At which pressure does the shortest interatomic distance of RbBr (rock salt) come to 3.32 Å, within 0.03 Å? This was answered with PBEsol calculations in the unnamed plane-wave code. Runs were possible only at -2, -1, 0, 0.3, 1.5, 3, 5, 7.5 and 10 GPa.

The first run, at 0 GPa, gave 3.42 Å. It is known that pressure usually brings the atoms closer together. Because the current value was too high, 1.5 GPa was chosen next. It gave 3.33 Å. This was within the tolerance, and the search for 3.32 Å ended after two runs.